Among 13 crystals that contain vanadium, one is sought with a formation energy of -2.5085 eV/atom, within 0.1000 eV/atom. Since each formation energy must be calculated with PBE in Quantum ESPRESSO, the candidates are taken one by one. The following table gives the mean nearest-neighbour distance of the candidates, as obtained in earlier calculations.

| candidate | mean nearest-neighbour distance (Å) |
|---|---|
| NbV (Cmmm) | 2.67 |
| Sr2ScVO6 (I4/m) | 2.06 |
| LuV2BiO8 (I-4) | 1.84 |
| Nb2VCN2 (I4/mmm) | 2.11 |
| V3Ga (Cmmm) | 2.60 |
| LiV2O4 (spinel) | 1.95 |
| VMo2Si5Ge (I4mm) | 2.60 |
| NbVIr6 (Fm-3m) | 2.74 |
| VMnN2 (R-3m) | 2.06 |
| NbV2In (Ama2) | 2.62 |
| Ti3VSi4Ge4 (Imm2) | 2.65 |
| KVH3 (cubic perovskite) | 2.10 |
| VMnO4 (Cmmm) | 1.91 |

Since earlier results for crystals that contain vanadium show that a larger mean nearest-neighbour distance mostly comes with a higher formation energy, the candidates are chosen with this in mind.

1. The calculation for VMnN2, the first candidate, yields -0.5767 eV/atom.
2. The value is above the target, which points to a smaller mean nearest-neighbour distance. Accordingly, LuV2BiO8 (mean nearest-neighbour distance 1.84 Å) is calculated and gives -2.4674 eV/atom.

This agrees with the target of -2.5085 eV/atom within the tolerance, which identifies the crystal sought after two runs.